Screening hafnium vacancies for a required defect formation energy

We look among 14 hafnium vacancies for one with a defect formation energy of 5.492 eV, to within 0.600 eV. Each candidate is calculated separately with PBEsol in VASP. From earlier calculations, the maximum shift of a host atom of each candidate is already known:

| candidate | crystal structure | defect | max. shift of a host atom (Å) |
|---|---|---|---|
| ZrHf2TiO8 | P-42m | Hf vacancy, cell of 23 atoms | 0.29 |
| ZrHf2SnO8 | Pmmm | Hf vacancy (site 2 of 2), cell of 23 atoms | 0.46 |
| SrHfSb2Te2 | Pmm2 | Hf vacancy, −0.75% biaxial strain in the (100) plane, cell of 23 atoms | 0.26 |
| HfTiCN | R3m | Hf vacancy, cell of 27 atoms | 0.10 |
| ZrHf2C3 | P-3m1 | Hf vacancy, cell of 23 atoms | 0.10 |
| Hf2Ti4C3N3 | Cm | Hf vacancy (next to 2 C and 4 N), cell of 35 atoms | 0.13 |
| ZrHfO4 | I4_1/a | Hf vacancy, cell of 23 atoms | 0.38 |
| Hf3NbO8 | Pmm2 | Hf vacancy (site 1 of 2), cell of 23 atoms | 0.54 |
| HfPtSi2 | Pmn2_1 | Hf vacancy, cell of 31 atoms | 0.21 |
| MgZrHf2 | Pmm2 | Hf vacancy (site 3 of 4), cell of 23 atoms | 0.09 |
| HfN | I4/mmm | Hf vacancy, −1% biaxial strain in the (001) plane, cell of 31 atoms | 0.05 |
| ZrHfN2O | Cm | Hf vacancy (site 1 of 3), cell of 29 atoms | 0.84 |
| Hf2TiC2N | I4mm | Hf vacancy (next to 5 C and 1 N), cell of 29 atoms | 0.14 |
| ZrHfC2 | R-3m | Hf vacancy, cell of 27 atoms | 0.12 |

Earlier results for hafnium vacancies show that those with a larger maximum shift of a host atom mostly have a higher defect formation energy. We use this to guide the choice of the next candidate.

We start with the Hf vacancy in ZrHf2SnO8. It gives 17.967 eV. That is above the target, so the next candidate should have a smaller maximum shift of a host atom: the Hf vacancy in MgZrHf2, whose maximum shift of a host atom is 0.09 Å. It gives 2.522 eV. A straight line through the last two results suggests a maximum shift of a host atom near 0.16 Å. The Hf vacancy in Hf2TiC2N, at 0.14 Å, is the nearest remaining candidate and yields 7.787 eV. According to a straight line through the two most recent results, the target corresponds to a maximum shift of a host atom of about 0.12 Å. The candidate closest to this value is the Hf vacancy in ZrHfC2, with 0.12 Å, and it produces 9.714 eV. The Hf vacancy in ZrHfC2 did not follow the rule of thumb and moved the result away from the target. We continue, keeping in mind that maximum shift of a host atom is not the whole story. Since the value is too high, the next choice is the Hf vacancy in HfTiCN, whose maximum shift of a host atom of 0.10 Å is smaller. It yields 5.786 eV. That meets the requirement, and this crystal is the one the search was after. The search took five runs.